A search over crystals that contain scandium for a chosen value of formation energy

Which of 12 crystals that contain scandium has a formation energy of −2.61 eV/atom, to within 0.10 eV/atom? We calculate the formation energy with PBEsol in ABINIT 10.8.3, one candidate at a time.

Earlier calculations have already provided the mean nearest-neighbour distance for all candidates. They are collected in the following table.

| candidate | mean nearest-neighbour distance (Å) |
|---|---|
| YScO3 (R-3) | 2.100 |
| Cs2ScTlCl6 (Fm-3m) | 2.802 |
| Sc3Si2Cl (P-3m1) | 2.656 |
| ScAl2InN4 (P4mm) | 2.016 |
| Sc2AlGaS6 (R3) | 2.406 |
| ScAlCu2O4 (P2/m) | 1.866 |
| ScHfNi4Si4 (Cmmm) | 2.371 |
| ScInCu2O4 (P2/m) | 1.897 |
| Sc3AlInN5 (Imm2) | 2.161 |
| LuYScAlO6 (R3) | 2.006 |
| ScAuSn (half-Heusler) | 2.780 |
| ScInO3 (R3c) | 2.070 |

We let earlier results for crystals that contain scandium guide the choice. In those, a larger mean nearest-neighbour distance mostly came with a higher formation energy.

The first candidate is Sc3Si2Cl, and its formation energy comes out as −0.90 eV/atom. This is too high, so we turn to a crystal with a smaller mean nearest-neighbour distance: ScInO3, whose mean nearest-neighbour distance is 2.070 Å. It gives −2.59 eV/atom. The search is finished, since this crystal comes close enough to −2.61 eV/atom. It took two runs.